We seek, among 10 crystals of space group Immm that contain molybdenum, a crystal whose maximum zone-centre phonon frequency without LO shift equals 191 cm⁻¹ to within 10 cm⁻¹, calculating the maximum zone-centre phonon frequency without LO shift of each candidate in turn with VASP 6.6.1 using PBEsol. Earlier calculations provide the volume per atom for every candidate, as summarised below.

```
candidate,volume per atom (Å³)
NbMo3,15.82
WMo3,15.45
VMo3,14.72
MoB4,8.39
W2Mo,15.94
Ag2Mo,16.06
Ta2WMo,16.44
Pt2Mo,14.86
TiMo3,15.29
WMo3Si8,13.31
```

Since earlier results for crystals of space group Immm that contain molybdenum show that those with a larger volume per atom mostly have a lower maximum zone-centre phonon frequency without LO shift, the volume per atom of each candidate offered a guide to where its maximum zone-centre phonon frequency without LO shift would lie.

MoB4 is taken as the first candidate and yields 883 cm⁻¹. As the result exceeds the target, the search turns to a crystal with a larger volume per atom, namely Ag2Mo (16.06 Å³), and obtains 181 cm⁻¹. At 181 cm⁻¹, Ag2Mo meets the target, completing the search in two runs.